Finding the pressure that gives Ba2NbBiO6 (P4/mmm) a chosen lattice parameter c

I want to find the pressure at which Ba2NbBiO6 (P4/mmm) has a lattice parameter c of 8.5343 Å, within 0.0080 Å. For this I use PET-MAD-S 1.6 in UPET. I can only run the calculation at 0, 1.5, 3, 4.5 and 6 GPa, so I will restrict the search to these settings.

The first run, at 0 GPa, gives 8.5489 Å.

Since the value is too high and pressure usually shortens the lattice parameters, I shift to 1.5 GPa. The result there is 8.5096 Å. Between 0 GPa and 1.5 GPa there is no further setting to try, and the target 8.5343 Å lies between their results. Neither result is within the tolerance. I take 0 GPa as the closest, giving 8.5489 Å, and estimate by a straight line that 0.6 GPa would hit the target.